Among 12 crystals that contain mercury, I looked for one with a band gap of 1.199 eV within 0.070 eV, calculating the band gap with HSE06 in VASP for one candidate at a time. Before these calculations, I had relaxed all structures with PBEsol. The following table lists the mean atomic mass, already known for every candidate.

| candidate | structure | mean atomic mass (u) |
|---|---|---|
| Hg2AsBr | P3m1 | 139 |
| Cd3Hg2SeS4 | R3m | 95 |
| MgCdHg2Te4 | Pc | 131 |
| ZnCdHgSe3 | P3m1 | 103 |
| Mg2ZnHgTe4 | Cm | 103 |
| HgSO4 | F-43m | 49 |
| HgSbAs | R3m | 132 |
| In2HgSe4 | I-4 | 107 |
| Cd3HgSe2S2 | P3m1 | 95 |
| ZnHgTeSe | Pmm2 | 118 |
| Zn2CdHgTe4 | P3m1 | 119 |
| Zn2CdHgTe2Se2 | Pmm2 | 107 |

Among crystals that contain mercury, a higher mean atomic mass has in earlier calculations mostly gone together with a smaller band gap, and I relied on this to choose the next candidate.

The first candidate was Hg2AsBr, for which I obtained a band gap of 0.000 eV. This is too low, so I turned to a crystal with a lower mean atomic mass: In2HgSe4, whose mean atomic mass is 107 u. It gave 1.416 eV. That is too high. Moving to a higher mean atomic mass, I calculated Zn2CdHgTe4, whose mean atomic mass is 119 u, and found 1.156 eV. This agrees with 1.199 eV within the tolerance, so no further candidates needed to be examined.